The question is at which biaxial strain in the (100) plane the strain normal to the plane of SiGe2C (P-4m2) reaches 0.36 %, within 0.08 %. We answer it with LAK calculations in VASP. Only the settings -2, -1, +1 and +2 % can be used here, so any value in between has to be judged from these runs.

Run 1 is at -2 % and yields 0.91 %. At this point the result is too high. It is known that a crystal that is stretched in a plane usually gets thinner across it. Following that, the next run uses +1 %, and the value there is -0.36 %. From a linear estimate through the last two points, the target should be reached at roughly -0.7 %. Running at the nearest setting, -1 %, gives 0.41 %. This is acceptably close to the target of 0.36 %, so the search is complete.